The aim here is to find, among 10 crystals that contain gallium, one with a volume per atom of 27.255 Å³ to within 0.800 Å³. Each candidate gets its own PBEsol calculation in VASP 6.6.1, one after the other. Below is the mean atomic mass for every candidate, known before the search starts.

| candidate | mean atomic mass (u) |
|---|---|
| Ga3InN4 (Pmmm) | 47.50 |
| GaIn5Sb3As3 (Pm) | 102.82 |
| AlGaAu6Cl12 (R-3m) | 85.20 |
| Al2Ga2SbAsP2 (Cm) | 56.51 |
| AlGaO3 (R3c) | 28.94 |
| Ga2Mo (P6_3/mmc) | 78.47 |
| AlGa3Sb4 (P3m1) | 90.40 |
| Ga4BiSb3 (P-43m) | 106.64 |
| Al2Ga3Sb2P3 (R3m) | 59.96 |
| Al6GaInAs8 (P1) | 59.11 |

Earlier results for crystals that contain gallium show that those with a higher mean atomic mass mostly have a larger volume per atom. We use this to guide the choice.

The search opens with GaIn5Sb3As3. Its volume per atom is 30.395 Å³.

The result is above the target, so the next pick has a lower mean atomic mass. That is AlGa3Sb4, with 90.40 u, and it gives 28.747 Å³.

The straight line through the last two results reaches the target at a mean atomic mass of about 79.16 u, so Ga2Mo, with 78.47 u, is next. It comes out at 16.357 Å³.

A linear estimate from the last two results points to a mean atomic mass near 88.96 u. The nearest remaining candidate is AlGaAu6Cl12 (85.20 u), which gives 22.842 Å³.

We are stopping the search at this point. Based on what we have computed and on the rule we followed, the wanted mean atomic mass lies somewhere between 85.20 u and 90.40 u. None of the candidates still untried sits in that interval. For the record, AlGa3Sb4's value of 28.747 Å³ was the closest we got.